The question was which of 10 crystals of space group P-4m2 had a band gap of 1.20 eV, within 0.10 eV. We calculated the band gap one candidate at a time, with optB88-vdW in CP2K 2026.2. The table below gave the mean nearest-neighbour distance for every candidate, taken from earlier calculations.

```
candidate	mean nearest-neighbour distance (Å)
YTaO4	2.102
LaTaO4	2.169
In2AsN	2.370
GaBP2	2.130
AlGaBi2	2.795
LiInSe2	2.558
GaBAs2	2.248
B2AsP	2.008
AlBN2	1.703
GaBSb2	2.453
```

The choice was guided by earlier results for crystals of space group P-4m2, where those with a larger mean nearest-neighbour distance mostly had a smaller band gap.

1. The search began with In2AsN, at 0.00 eV.
2. With the result below the target, we chose B2AsP, which had a smaller mean nearest-neighbour distance at 2.008 Å, and got 1.20 eV.

So this was the crystal we had been looking for.